This section determines the share of C replaced by Ge at which the lattice parameter a of C (diamond) equals 3.502 Å to within 0.100 Å, using PBEsol calculations in VASP. Within the present scheme, calculations are possible exclusively at 0, 62.5, 87.5 and 100 %.

The initial run is made at 100 % and yields 5.702 Å. The search began at an extreme of the available settings. The value obtained there was too high, which leaves only settings on one side. Of these, 87.5 % is taken next and gives 5.428 Å. The last step was in the correct direction but too small. A further step to 0 % yields 3.555 Å. With this result inside the tolerance, the search ends.

For reference, the runs described above are tabulated below in the sequence in which they were carried out.

```
share replaced (%)  a (Å)
100                 5.702
87.5                5.428
0                   3.555
```